The task is to find the biaxial strain in its plane at which the electron affinity of GaS (single layer) reaches 4.218 eV, within 0.040 eV. This is determined by calculations with PBE in GPAW. Settings other than 0, +1.5, +3 and +4.5 % cannot be run.

The first run, at 0 %, gives 3.930 eV.

Starting from an end setting gave a result that is too low. The search therefore proceeds in the one direction left open, to +3 %, where the result is 4.465 eV.

A linear estimate from the last two points puts the target near +1.6 %. The run at +1.5 %, the closest available setting, gives 4.200 eV.

Result: +1.5 %, with 4.200 eV. The target of 4.218 eV is met after three runs.